**Search for the biaxial strain in the (001) plane at which Hf5TaN6 (Amm2) reaches a given density**

For Hf5TaN6 (Amm2), the biaxial strain in the (001) plane is varied until the density comes to 14.086 g/cm³ within 0.020 g/cm³. Runs use SevenNet with SevenNet-0. Runs are possible only at -1.6, -0.8, 0, +0.8 and +1.6 %.

Starting at -0.8 %, the result is 13.993 g/cm³.
With the value too low, the search moves toward -1.6 % because stretching a crystal usually lowers its density. That run gives 14.098 g/cm³.
The tolerance is met, which completes the search after two runs.
Interpolation between the runs puts an exact 14.086 g/cm³ at about -1.509 %.